Which of 12 crystals that contain oxygen gives a volume per atom of 10.040 Å³? We accept results within 0.300 Å³. Calculations use r2SCAN+rVV10 in the unnamed plane-wave code, one candidate at a time. The table below gives the known mean atomic mass of each candidate.

\begin{tabular}{lrr}
\hline
candidate & structure & mean atomic mass (u) \\
\hline
TiZn2Ni2SiO8 & Imm2 & 32.29 \\
ZnCuO2 & P-4m2 & 40.23 \\
ZrTiPb2O6 & P4mm & 64.95 \\
NbSn2BiO6 & Amm2 & 63.53 \\
Zr2SiSnO8 & Cmm2 & 38.10 \\
SrPbO2 & Pmc2\_1 & 81.70 \\
ScAl3Ga4O12 & P1 & 29.84 \\
Ca4As2O & I4/mmm & 46.59 \\
Ni3SO6 & R3 & 30.41 \\
NiO & rock salt & 37.35 \\
TaVO5 & P2\_1/m & 44.56 \\
MgZnSn2O6 & R3 & 42.31 \\
\hline
\end{tabular}

In earlier results for crystals that contain oxygen, candidates whose mean atomic mass is higher mostly have a volume per atom that is larger. We rely on this when choosing.

For NbSn2BiO6, the first candidate, we get 16.151 Å³.

Too high. We move to a lower mean atomic mass and try Zr2SiSnO8 (38.10 u). The result is 11.216 Å³.

A linear estimate from the last two points suggests a mean atomic mass near 32.04 u. The closest remaining crystal is TiZn2Ni2SiO8, at 32.29 u. The result is 9.914 Å³.

With 9.914 Å³, TiZn2Ni2SiO8 is close enough to 10.040 Å³. We stop here after three runs.